Searching crystals of space group I4/mmm for a wanted formation energy

Goal: a formation energy of −0.225 eV/atom, within 0.040 eV/atom. Candidates: 10 crystals of space group I4/mmm. Method: HSE06 in the unnamed code, one candidate per run.

Here is the mean nearest-neighbour distance for each candidate, taken from earlier calculations.

| candidate | mean nearest-neighbour distance (Å) |
|---|---|
| NbAl5Pt2 | 2.58 |
| Ta2Mo3 | 2.73 |
| Pt2Mo | 2.72 |
| Pt2W | 2.73 |
| Sb2SeO2 | 2.43 |
| Tl4Bi3Sb | 3.32 |
| InCo4Sn2Sb | 2.51 |
| Nb8Cr | 2.75 |
| TiAu8 | 2.84 |
| Hf2TiC3 | 2.21 |

Among crystals of space group I4/mmm, earlier results link mean nearest-neighbour distance and formation energy: those with a larger mean nearest-neighbour distance mostly have a higher formation energy. This helps us pick.

For Hf2TiC3, the first candidate, the formation energy is −0.985 eV/atom. Too low. We move to a larger mean nearest-neighbour distance and pick Ta2Mo3, whose mean nearest-neighbour distance is 2.73 Å. This gives −0.219 eV/atom. That matches the target. The search stops here.